Among 10 germanium-doped crystals, which one has a substitution energy of 0.732 eV (within 0.070 eV)? We compute candidates singly with SevenNet-0 in SevenNet.

Earlier calculations give the change in volume per atom of each candidate, as the following table lists.

| candidate | crystal structure | defect | change in volume (%) |
|---|---|---|---|
| Sc2Al | P6_3/mmc | Ge-doped, cell of 36 atoms | 0.046 |
| SrAl2GaAs | P3m1 | Ge-doped, cell of 30 atoms | −0.412 |
| Sr3P4 | Fdd2 | Ge-doped, cell of 28 atoms | 1.124 |
| Ta5Si3 | I4/mcm | Ge-doped, cell of 32 atoms | 0.269 |
| Ga2InAs3 | Imm2 | Ge-doped, cell of 30 atoms | 0.127 |
| LaSc2RuO6 | R3 | Ge-doped, cell of 40 atoms | −0.514 |
| InAlSb2 | R3m | Ge-doped, −1% biaxial strain in the (0001) plane, cell of 28 atoms | −0.497 |
| Ga2Te5 | I4/m | Ge-doped, cell of 28 atoms | −0.132 |
| Mg2SiSnN4 | I-4 | Ge-doped, cell of 32 atoms | −2.375 |
| GaInN2 | Cm | Ge-doped, cell of 36 atoms | −0.369 |

To choose candidates, we use a trend from earlier results: among germanium-doped crystals, a larger change in volume per atom mostly comes with a higher substitution energy.

1. First we compute Ge-doped Mg2SiSnN4 and find a substitution energy of −0.842 eV.
2. We need a larger change in volume per atom and take Ge-doped InAlSb2, with −0.497 %. It returns 0.425 eV.
3. A straight line through the last two results places the target at a change in volume per atom of about −0.042 %. Among the remaining candidates, Ge-doped Sc2Al comes nearest, with 0.046 %, and gives −1.046 eV.
4. This result for Ge-doped Sc2Al departs from the target despite its change in volume per atom, so the rule of thumb has limits. The search goes on. Since the value is too low, we choose Ge-doped Ta5Si3, with a larger change in volume per atom of 0.269 %, and obtain 0.495 eV.
5. The result falls short of the target. Next comes Ge-doped Sr3P4, whose change in volume per atom is larger at 1.124 %, and it yields 0.693 eV.

The result satisfies the target 0.732 eV, so the search ends here. It takes five runs.